For AgAuF4 (I4/mcm), I searched for the biaxial strain in the (001) plane that gives an in-plane stress of -0.58 GPa within 0.10 GPa, using vdW-DF-cx in SIESTA. There are no runs outside -2, -1, +1 and +2 %, so intermediate settings cannot be checked.

First run, at +2 %: 0.94 GPa. Current result: too high. More stretching needs more tensile stress, so the correction points one way, and -1 % is the next run. It gives -0.59 GPa. The target was -0.58 GPa, and this result is within the tolerance, which ends the search. Interpolated between the runs, -0.58 GPa exactly corresponds to about -0.98 %.